# Screening of crystals that contain scandium for a target band gap

A band gap of 4.1 eV, within 0.2 eV, is the target for a search among 12 crystals that contain scandium. Each candidate is calculated in turn with PBEsol in VASP 6.6.1.

Listed below is the volume per atom of every candidate, as known from earlier calculations.

| candidate | volume per atom (Å³) |
|---|---|
| ScGaCl6 (R-3) | 29.78 |
| ScAl15N16 (P3m1) | 10.67 |
| ScAl2N3 (Cmc2_1) | 11.48 |
| ScAl3N4 (P1) | 11.21 |
| ScGaI6 (P-1) | 40.20 |
| ScCoC (P4_2/mmc) | 13.04 |
| Sc5Al11N16 (P1) | 11.53 |
| ScAl3 (I4/mmm) | 17.43 |
| ScAl7N8 (Cm) | 10.89 |
| ScGa7N8 (Cm) | 11.72 |
| ScSi2 (P6/mmm) | 16.47 |
| ScAl (Cmcm) | 19.65 |

For crystals that contain scandium, earlier results indicate that the band gap is mostly smaller where the volume per atom is larger. Candidates are chosen accordingly. The search starts with ScSi2, which gives 0.0 eV. A smaller volume per atom is sought because the last value is too low. The candidate ScAl15N16 (10.67 Å³) is taken and gives 4.0 eV. This is the crystal that was looked for. The search is concluded after two runs.